The mean nearest-neighbour distance of crystals of 6 elements: a screening study

Among 9 crystals of 6 elements, a crystal with a mean nearest-neighbour distance of 2.734 Å, within 0.040 Å, is sought. Each candidate is calculated in turn with PBEsol using the unnamed plane-wave code.

Each candidate is listed below with its mean atomic mass, which is already known.

```
candidate        structure  mean atomic mass (u)
ZrHfTa2Nb2V2C8         R3m                  63.5
Ba4Co2Cu4Se3SO4       Amm2                  69.7
Ga2CuAgTe2SeS           P1                  84.6
Ti3CuAgP6TeO24          R3                  28.1
Li4TaNbVBiO12           R3                  37.7
Cu2HgGeTeSeS2           Cm                  83.9
Ba4Co2Cu4SeS3O4       Amm2                  64.5
Li4MgZnSiGeO8           Pm                  21.6
CsRbPb2IBr2Cl3        Pmm2                 102.6
```

Among crystals of 6 elements, those with a higher mean atomic mass have mostly had a larger mean nearest-neighbour distance in earlier results, and the search uses this as a guide. The first candidate is Cu2HgGeTeSeS2, with a calculated mean nearest-neighbour distance of 2.370 Å. With the result too low, the search turns to a higher mean atomic mass. CsRbPb2IBr2Cl3, with 102.6 u, gives 3.038 Å. The linear estimate from the last two results is a mean atomic mass of about 94.1 u. Ga2CuAgTe2SeS, with 84.6 u, is the nearest remaining candidate. Its result is 2.407 Å. The search ends without a match. From the results so far and the rule that guided the search, the wanted crystal should have a mean atomic mass between 84.6 u and 102.6 u, but none of the untried candidates lies in that interval. The closest result was that of CsRbPb2IBr2Cl3, at 3.038 Å.